Task: find which of 11 bismuth-doped crystals has a substitution energy of 6.74 eV, within 0.20 eV. Substitution energy calculated one candidate at a time with PET-OMAD-S in UPET. Candidates with their distance to the site's neighbours, as calculated before:

| candidate | crystal structure | defect | mean distance to neighbours (Å) |
|---|---|---|---|
| Si2GeSn | P-4m2 | Bi-doped, cell of 32 atoms | 2.7054 |
| SnPbSeS | R3m | Bi-doped, cell of 28 atoms | 2.9045 |
| CdCu2GeTe4 | I-42m | Bi-doped, cell of 32 atoms | 2.6916 |
| Mg2HgTe2Se | I-4m2 | Bi-doped, cell of 30 atoms | 3.0137 |
| TaNb2C3 | Immm | Bi-doped, +2% biaxial strain in the (001) plane, cell of 30 atoms | 2.3422 |
| SiGe7 | P3m1 | Bi-doped, cell of 32 atoms | 2.7014 |
| Cd3Te2Se | C2 | Bi-doped, cell of 24 atoms | 2.8378 |
| KLaTi2O6 | Amm2 | Bi-doped, cell of 40 atoms | 2.7333 |
| Zr2Hf2CN3 | P3m1 | Bi-doped, cell of 32 atoms | 2.4344 |
| BaNbS3 | P6_3/mmc | Bi-doped, cell of 30 atoms | 2.7273 |
| ZnCdTe2 | P-4m2 | Bi-doped, cell of 32 atoms | 3.0147 |

Earlier results for bismuth-doped crystals show that a larger distance to the site's neighbours mostly goes with a lower substitution energy. This guides the choice of candidates here.

First candidate: Bi-doped Si2GeSn. Substitution energy: 1.03 eV. Below target, so smaller distance to the site's neighbours next: Bi-doped TaNb2C3, distance to the site's neighbours 2.3422 Å, gives 7.15 eV. A line through the last two points gives distance to the site's neighbours near 2.3665 Å. Bi-doped Zr2Hf2CN3, at 2.4344 Å, is nearest. Result 6.73 eV. This is the crystal sought. Search closed.